### Crystals that contain tantalum: a search by density

Which of 11 crystals that contain tantalum has a density of 9.5 g/cm³, within 0.3 g/cm³? I calculate the density with r2SCAN in the unnamed plane-wave code, one candidate at a time.

For each candidate I already have the mean atomic mass, shown in the table below.

```
candidate,structure,mean atomic mass (u)
NaTa3Zn2O10,P4/mmm,53.54
TaAlN,P4/nmm,73.98
LaTaSiGeO8,I-4m2,45.71
YMg2TaO6,P4/mmm,41.45
LiTaS3,R3c,56.81
TaNbVWO8,Imm2,53.05
HfTaC2,P-3m1,95.87
Ta2GaC,P6_3/mmc,110.91
TiTa,Cmmm,114.41
Ta2W3Si8Ge2,Fmm2,85.56
TaGaO4,C2/m,52.44
```

Among crystals that contain tantalum, earlier results show that a higher mean atomic mass mostly comes with a higher density. So I use the mean atomic mass to decide which candidate to try. I begin the search with TaNbVWO8 and obtain 8.0 g/cm³. I need a higher value, so I go to a crystal with a higher mean atomic mass. For TaAlN, with 73.98 u, I get 9.4 g/cm³. With this result I have found the crystal I was looking for.